**Finding the share of Br replaced by I that gives GaCuBr4 (C2/m) a chosen lattice parameter a**

The lattice parameter a of GaCuBr4 (C2/m) is to be brought to 12.971 Å, within 0.020 Å, by varying the share of Br replaced by I. Each run is a vdW-DF-cx calculation in SIESTA. Only the settings 0, 25, 50, 75 and 100 % are available for runs.

First run: 75 %, giving 13.282 Å. This is too high, and one run does not show which way to go. A second run at 50 % gives 13.004 Å. The step helped but did not reach the target. A run further on, at 0 %, yields 12.454 Å. With the target between the results at 0 % and 50 %, the next setting is 25 %, giving 12.922 Å. The search ends without a match. Between 25 % and 50 % the result passes through 12.971 Å, but neither run falls within the tolerance. 50 % comes closest with 13.004 Å, and a straight line between the two results suggests about 40 %.